Which of 11 films with (0001) faces has a work function of 3.4 eV, within 0.1 eV? The work function is computed one candidate at a time with PBEsol in VASP 6.6.1.

Earlier calculations give the mean nearest-neighbour distance of each candidate:

| candidate | crystal structure | film | mean nearest-neighbour distance (Å) |
|---|---|---|---|
| AlGa2Pt2(0001) | – | 10 Å, Al at the surface | 2.56 |
| Ga2Pt2Ge(0001) | – | 10 Å, Ge at the surface | 2.57 |
| ReW3(0001) | R-3m | 5.4 Å | 2.56 |
| TlMo3Te3(0001) | P6_3/m | 6.8 Å | 2.76 |
| Ti6AlPb(0001) | – | 10 Å, Al at the surface | 2.75 |
| Zr3Hf(0001) | P6_3/mmc | 7.6 Å | 3.05 |
| Mg3Sn(0001) | – | 13 Å, Mg at the surface | 3.10 |
| Sc2Cd3Ag3(0001) | – | 10 Å, Ag at the surface | 2.86 |
| GaCo3(0001) | P6_3/mmc | 4.0 Å | 2.40 |
| InAg2(0001) | – | 8 Å, Ag at the surface | 2.84 |
| Lu(0001) | hcp | 16.1 Å | 3.32 |

Earlier results for films with (0001) faces show that a larger mean nearest-neighbour distance mostly goes with a smaller work function, which guides the choice here. Starting with Mg3Sn(0001): 3.7 eV. Since the value is too high, the next candidate is Lu(0001), whose mean nearest-neighbour distance is larger (3.32 Å). Result: 3.4 eV. That is the one, so no further candidates need to be checked.